### Strain along [100] under uniaxial stress as a control of the minimum direct gap in W2MoSi6 (C222)

We determine the strain along [100] under uniaxial stress at which the minimum direct gap of W2MoSi6 (C222) reaches 1.025 eV, within 0.008 eV, using HSE06 calculations in VASP. Prior to these calculations, the structures were relaxed with PBEsol. Calculations are available only at 0, +1.5, +3 and +4.5 %.

At 0 %, the first calculation yields 1.044 eV. At the extreme setting the first result was too high, which leaves settings on one side only. The next run, at +1.5 %, gave 1.003 eV. Neither 0 % nor +1.5 % reaches 1.025 eV within the tolerance, although the two neighbouring settings bracket it. A linear fit through both results gives about +0.7 %. The best available setting is 0 %, with 1.044 eV.